The question is at which strain along [1-100] under uniaxial stress the volume per atom of Ga2SeS (P3m1) reaches 23.233 Å³, within 0.020 Å³. Calculations with PBE+D3(BJ) in GPAW answer it. Runs could be performed at 0, +1, +2 and +3 % and at no other settings.

Starting at 0 %, the result is 23.116 Å³.

The value so far is too low. Since stretching a crystal usually gives it more volume, the next setting is +1 %, which gives 23.241 Å³.

The result meets the target of 23.233 Å³ within the tolerance, so the search stops here.

An interpolation between the runs places exactly 23.233 Å³ at about +0.94 %.